Question: at which share of In replaced by Y does the lattice parameter a of In2O3 (R-3c) reach 5.56 Å, within 0.01 Å? We answer it with calculations using MACE-MPA-0 in MACE 0.3.16. The available settings are 0, 25, 50, 75 and 100 %. There are no runs at any other setting.

Starting point: 50 %, which gives 5.70 Å. 0 % next, since the result is too high and a single run shows no direction. It gives 5.56 Å. This lies within the tolerance of the target, and the search is done.